Among 9 crystals of space group Pmm2 that contain oxygen, which one has a band gap close to 3.090 eV? We accept anything within 0.100 eV. Each run is an LDA calculation in SIESTA. The structures were relaxed beforehand. That was done with PBE.

Each candidate comes with a known mean atomic mass. The table shows these values.

\begin{tabular}{lr}
\hline
candidate & mean atomic mass (u) \\
\hline
WMoO6 & 46.97 \\
Ba2ZrTiO6 & 50.97 \\
LiTi2AlO6 & 22.57 \\
SrHf2PbO6 & 74.78 \\
SiGe3Sn4O16 & 40.70 \\
BaZr2PbO6 & 62.30 \\
Hf3SnO8 & 65.18 \\
ZrHf3O8 & 62.89 \\
Hf3TiO8 & 59.28 \\
\hline
\end{tabular}

Earlier results give us a hint for crystals of space group Pmm2 that contain oxygen. Those with a higher mean atomic mass mostly have a larger band gap as well. We let this guide the choice. First up is ZrHf3O8, which gives 4.245 eV. The value is above the target. Next comes a crystal with a lower mean atomic mass: Ba2ZrTiO6, at 50.97 u. Its result is 2.202 eV. Use the last two results for a linear estimate. It gives a mean atomic mass near 56.15 u. The best match left is Hf3TiO8, at 59.28 u, which gives 2.583 eV. That is too low. So we want a crystal whose mean atomic mass is higher. We take BaZr2PbO6, with a mean atomic mass of 62.30 u. It gives 3.154 eV. That does it. BaZr2PbO6 gives 3.154 eV, which counts as 3.090 eV. We needed four runs.